### Minimum optical phonon frequency of Mg2Si (antifluorite) as a function of strain along [111] under uniaxial stress

The question addressed here is at which strain along [111] under uniaxial stress the minimum optical phonon frequency of Mg2Si (antifluorite) comes to 257.94 cm⁻¹ within 0.50 cm⁻¹. Calculations with r2SCAN in VASP provide the answer. Calculations are available only at the settings -1, 0, +1 and +2 %.

Starting at 0 %, the calculation returns 266.48 cm⁻¹.

As the value exceeds the target and the direction of change is not yet known, a further run at +1 % is made. It yields 262.18 cm⁻¹.

A straight line through the last two runs reaches the target at about +2.0 %. The nearest available setting is +2 %, which gives 258.20 cm⁻¹.

The target of 257.94 cm⁻¹ is thereby met within the tolerance, and the search ends after three runs.